Transverse speed of sound as a selection criterion for crystals of space group P-42m

From a set of 12 crystals of space group P-42m, a crystal with a transverse speed of sound of 2.27 km/s is sought, with a tolerance of 0.07 km/s. The transverse speed of sound is computed for one candidate at a time using LDA in CP2K 2026.2. Values of the mean nearest-neighbour distance from earlier calculations are available for each candidate and are shown in the table below.

```
candidate	mean nearest-neighbour distance (Å)
In4SbAs2P	2.61
Al4SbAsP2	2.42
Al2HgTe4	2.65
In4SbAsP2	2.59
Si5Ge2C	2.12
AlGaIn2N4	1.97
ZnAl2Te4	2.62
Ga4SbAsP2	2.41
Si5GeSn2	2.42
Al4Bi2SbAs	2.57
CaCdHg6S8	2.53
Si5Sn2Pb	2.45
```

Among crystals of space group P-42m, a larger mean nearest-neighbour distance has mostly been found together with a lower transverse speed of sound in earlier results, and the search is directed accordingly.

1. The search begins with In4SbAs2P. Its transverse speed of sound is calculated to be 2.18 km/s.
2. Since the result falls short of the target, the next candidate should have a smaller mean nearest-neighbour distance. In4SbAsP2, at 2.59 Å, is selected and yields 2.26 km/s.

With this result the search is complete after two runs. The crystal matches 2.27 km/s within the tolerance.